A minimum direct gap of 0.5 eV, with a tolerance of 0.1 eV, is to be found among 9 crystals that contain antimony. Each candidate is calculated separately with PBE in GPAW 26.7.0. The crystal structures had been relaxed beforehand with PBEsol, a different method from the one used here. For each candidate, the mean atomic mass is already available:

```
candidate,structure,mean atomic mass (u)
Mg3Sb2,P-3m1,63
AlSbO4,P3_221,35
Al3In3SbAs3P2,P31m,69
AgSbSO,P3m1,69
GaSb,zinc blende,96
AlGaSbP,Pmm2,62
NaLiSb2F12,R-3m,31
Ga3SbAsP,Cm,73
GaPb2SbO6,P4/mmm,70
```

Previous results on crystals that contain antimony were used as a guide. For these, a higher mean atomic mass has mostly been accompanied by a smaller minimum direct gap. For AgSbSO, taken as the first candidate, 1.5 eV is obtained. To bring the result down, Ga3SbAsP was tried, having a higher mean atomic mass of 73 u. It gives 0.5 eV. The target is met by Ga3SbAsP, which gives 0.5 eV. In total, two runs were needed.